Pressure needed for a given density in GeSn (zinc blende)

Which pressure gives GeSn (zinc blende) a density of 5.63 g/cm³, within 0.03 g/cm³? Runs with PBE in GPAW settle it. Calculations can be done at 0, 1.5, 3, 4.5 and 6 GPa and at no other setting.

The first run, at 0 GPa, gives 5.32 g/cm³.

The current value is too low. It is known that pressure raises the density. This points to 3 GPa, and the run there gives 5.63 g/cm³. That result is close enough to 5.63 g/cm³. The search stops after two runs.